Target mean nearest-neighbour distance for AlBAsN (R3m): scan of biaxial strain in the (10-10) plane

Sought: the biaxial strain in the (10-10) plane at which AlBAsN (R3m) has a mean nearest-neighbour distance of 1.7769 Å, within 0.0010 Å. Calculations with PBEsol in GPAW. Of all settings, only -2.25, -1.5, -0.75 and 0 % can be used for runs.

The first run, at 0 %, gives 1.7909 Å. Current value: too high. Because stretching a crystal usually moves its atoms apart, the search moves to -0.75 % and obtains 1.7842 Å. By a straight line through the last two runs, the target lies at about -1.57 %. Run at -1.5 %, the nearest available: 1.7775 Å. That matches 1.7769 Å within tolerance, and the search stops here, after three runs.